**Determination of the biaxial strain in its plane at which WMoSe4 (single layer) attains a specified electron affinity**

This entry determines, by calculations with LDA in VASP, the biaxial strain in its plane that brings the electron affinity of WMoSe4 (single layer) to 4.039 eV within 0.030 eV. The settings open to calculation are restricted to 0, +1.5, +3 and +4.5 %.

The search begins at 0 %, which gives 3.908 eV. The search began at the end of the range. That first value was too low. So the remaining settings all lie on one side. Next comes +1.5 %, which gives 4.058 eV. This falls within the tolerance of the target, so the search ends.